The aim here is to find the shear strain between [11-20] and [1-100] at which the mean nearest-neighbour distance of Sb2TeSe2 (R3m) reaches 2.900 Å, within 0.001 Å. The calculations use PET-OMat-S+D3(BJ) in UPET 0.3.1. Only the settings 0, +0.75, +1.5 and +2.25 % were available for the calculations.

We start at 0 %, which gives 2.909 Å. With the first run at an extreme setting and its value too high, every remaining setting lies on one side of it. Of these, we take +1.5 % next, and it gives 2.904 Å.

The straight line through the last two points meets the target at roughly +2.70 %. At +2.25 %, the closest available setting, the result is 2.901 Å. With this result inside the tolerance, we can stop the search.